Which of the crystals of three elements meets the band gap requirement

The goal is a band gap of 2.85 eV, within 0.20 eV, and the candidates are 12 crystals of three elements. Calculations with PBE0@PBE in GPAW 26.7.0 are done for one candidate at a time. The crystal structures had been relaxed with PBE before these calculations were run. The table below lists the mean atomic mass of each candidate, which is already known.

\begin{tabular}{lrr}
\hline
candidate & structure & mean atomic mass (u) \\
\hline
TaNbO5 & P2\_1/m & 51 \\
Al3GaO6 & R3 & 25 \\
SiSnC2 & P6\_3mc & 43 \\
ZnBeO2 & I-42d & 27 \\
ZnCdTe2 & R3m & 108 \\
MgZnO2 & P-4m2 & 30 \\
CdSn2O5 & Cmcm & 54 \\
LiBiO3 & R-3c & 53 \\
Cs2IBr & R-3m & 118 \\
Ag2BrCl & R-3m & 83 \\
HfPtSi & half-Heusler & 134 \\
CaMgF4 & Cmc2\_1 & 23 \\
\hline
\end{tabular}

In earlier results for crystals of three elements, the mean atomic mass and the band gap mostly move in opposite directions, so that a higher mean atomic mass tends to mean a smaller band gap. The candidates are picked with this in mind.

We start with ZnCdTe2, which gives 2.03 eV. This is too low, so the next candidate has a lower mean atomic mass: Ag2BrCl, whose mean atomic mass is 83 u. It gives 2.84 eV. The result lies within the tolerance, which makes this the crystal the search set out to find.